### Debye temperature screening of crystals that contain phosphorus

Goal: pick, from 12 crystals that contain phosphorus, a crystal with a Debye temperature of 350 K within 10 K. The Debye temperature comes from r2SCAN runs in GPAW 26.7.0, one candidate at a time.

Below, the table shows the mean atomic mass already available for all candidates.

| candidate | structure | mean atomic mass (u) |
|---|---|---|
| AlGaSbP | Pmm2 | 62.36 |
| AlGa2InAsP3 | Pm | 56.14 |
| In2AsP | P4/mmm | 83.88 |
| Al4SbAsP2 | P-42m | 45.82 |
| In3AsP2 | Imm2 | 80.22 |
| CdSnP2 | I-42d | 73.27 |
| BaCd2P2 | P-3m1 | 84.82 |
| Ga2InSb2P | I-4m2 | 88.13 |
| NaLi2P | Heusler | 16.96 |
| LiLaCdP2 | Pmmm | 64.04 |
| AlP | rock salt | 28.98 |
| NbP2 | I4/mmm | 51.62 |

Earlier results for crystals that contain phosphorus show that a higher mean atomic mass mostly goes with a lower Debye temperature. This guides the choice of the next candidate.

Starting with In2AsP, we obtain 293 K. The result falls short of the target. We move to a lower mean atomic mass and take In3AsP2 (80.22 u), which yields 284 K. Contrary to the guiding rule, In3AsP2 lands further from the target. The mean atomic mass does not decide the outcome alone, and we go on. To raise the value, we pick a crystal with a lower mean atomic mass, LiLaCdP2 at 64.04 u. It gives 322 K. The straight line through the two latest results hits the target near a mean atomic mass of 52.12 u. NbP2, at 51.62 u, is the nearest remaining choice and returns 574 K. From the last two results, a linear estimate gives a mean atomic mass of about 62.66 u. The closest candidate left is AlGaSbP (62.36 u), which gives 357 K. The result lies within the tolerance, so this is the crystal we look for, found after five runs.